Finding a crystal with a chosen maximum instantaneous d-shell moment among crystals that contain manganese

Among 11 crystals that contain manganese, we look for a maximum instantaneous d-shell moment of 4.830 μB. Anything within 0.050 μB will do. The maximum instantaneous d-shell moment comes from PBEsol+DMFT calculations in w2dynamics, done for one candidate after another. All structures had already been relaxed with r2SCAN. The calculations here used those structures. The calculations assume a paramagnet at 600 K.

Earlier calculations give the maximum lasting d-shell moment of each candidate. They are listed below.

| candidate | structure | max. lasting moment of a d shell (μB) |
|---|---|---|
| Mn2AlCo4Ge | P4/mmm | 3.37 |
| Mn3Ge | P6_3/mmc | 3.10 |
| MnCo5Ni2 | I4/mmm | 3.20 |
| Mn3Pb | P4mm | 3.68 |
| TiMnTlPt | F-43m | 3.40 |
| MnGaRu2 | Heusler | 2.84 |
| SrMnPF | P4/nmm | 4.43 |
| Mn2GaAgSe4 | I-42m | 4.80 |
| MnNi6Sn | P4/mmm | 3.48 |
| Mn2Al | I4/mcm | 0.74 |
| MnAlFe2 | Heusler | 2.80 |

For crystals that contain manganese, past results show a trend. When the maximum lasting d-shell moment is larger, the maximum instantaneous d-shell moment is mostly larger as well. We let this guide the search.

1. Candidate one is TiMnTlPt, with a result of 3.554 μB.
2. Since the value is too low, a crystal with a larger maximum lasting d-shell moment is chosen next. This is Mn2GaAgSe4, with 4.80 μB, and it gives 4.826 μB.

This crystal is the one we were looking for.